### Finding the strain along [1-100] under uniaxial stress that gives LiAlO2 (R-3m) a chosen maximum zone-centre phonon frequency without LO shift

The aim was to find the strain along [1-100] under uniaxial stress that brings the maximum zone-centre phonon frequency without LO shift of LiAlO2 (R-3m) to 693.7 cm⁻¹, within 0.5 cm⁻¹. I calculated it with PBE in Quantum ESPRESSO 7.5. The answer has to come from runs at 0, +0.8, +1.6 and +2.4 %, as I cannot run at any other setting.

At 0 %, the first run gives 703.1 cm⁻¹. At the extreme setting used first, the result was too high. I therefore turned to the remaining side and ran +0.8 %, which gives 699.5 cm⁻¹. The linear estimate from the last two runs is about +2.09 %. I used +2.4 %, the nearest setting available, and it gives 693.4 cm⁻¹. The result meets the target of 693.7 cm⁻¹ within the tolerance, so the search ends after three runs.